At which shear strain between [100] and [001] does the electronic permittivity of SiGe5N8 (I-4) reach 5.709, within 0.004? Answered by PBE calculations in the unnamed code. Only 0, +2.25, +4.5 and +6.75 % are available as settings.

First run at 0 %: 5.668. Since the first run already sat at an end of the range and came out too low, the search can only move the other way. +2.25 % gives 5.678. The last step helped but fell short, so +4.5 % is next, giving 5.707. That meets the target of 5.709 within tolerance after three runs. Search complete.